**Finding the pressure at which H5C5N3O (P-1) reaches a wanted band gap**

Using the unnamed code with HSE06+D3(BJ), we search for the pressure at which the band gap of H5C5N3O (P-1) equals 3.069 eV, allowing 0.030 eV. Runs can be performed at 0, 2, 4, 6 and 8 GPa, but not at any intermediate setting.

At 0 GPa, the first result is 3.774 eV. A value that is too high at an end setting leaves only one direction open. Moving that way, we try 2 GPa next and find 3.523 eV. Fitting a straight line to the last two runs gives about 5.6 GPa. Running at 6 GPa, the nearest setting, yields 3.208 eV. A straight line through the last two runs reaches the target at about 7.8 GPa. The nearest available setting, 8 GPa, gives 3.085 eV. This matches the target of 3.069 eV within the tolerance, so the search ends.

Below is a summary of every run so far, listed in the order they were done.

\begin{tabular}{lr}
\hline
pressure (GPa) & band gap (eV) \\
\hline
0 & 3.774 \\
2 & 3.523 \\
6 & 3.208 \\
8 & 3.085 \\
\hline
\end{tabular}